The question addressed by these PET-OMAD-S calculations in UPET is at which biaxial strain in the (001) plane the volume per atom of SrTiO3 (I4/m) equals 14.179 Å³, within a tolerance of 0.040 Å³. Runs can be performed at -2, -1, 0, +1 and +2 %, and at no settings in between.

Starting from +2 %, the first result is 14.400 Å³. At this point the result is too high. It is known that stretching a crystal usually gives it more volume. This points the search toward +1 %, where the value is 14.195 Å³. The result lies within the tolerance, and the search is complete after two runs.